### The biaxial strain in the (001) plane at which SrC2S2N2 (C2/c) attains a chosen density

Using UPET with PET-OMAD-S, we looked for the biaxial strain in the (001) plane at which SrC2S2N2 (C2/c) attains a density of 2.71 g/cm³, accepting results within 0.01 g/cm³. Runs are available at -3, -2, -1 and 0 % and at no other settings.

A first run at 0 % returns 2.60 g/cm³. The value so far is too low. Since stretching a crystal usually lowers its density, the next run moved to -1 %, which gave 2.64 g/cm³. A straight line through the last two runs reaches the target at about -2.7 %. The nearest available setting is -3 %, which gives 2.71 g/cm³. That result lies within the tolerance, and no further runs were needed. The search took three runs in total.